For Na2O (antifluorite), we look for the share of O replaced by Se at which the bulk modulus equals 38 GPa within a tolerance of 1 GPa. The answer is found by running PBEsol calculations in Quantum ESPRESSO at several settings. Runs can be carried out at 0, 25, 75 and 100 % and at no other settings.

A first calculation at 100 % returns 25 GPa.

The search began at one end of the settings, where the result turned out too low. Only one direction was left open after that, and the following run, at 25 %, gave 38 GPa.

As this lies within the tolerance of the target, the search ended at this point.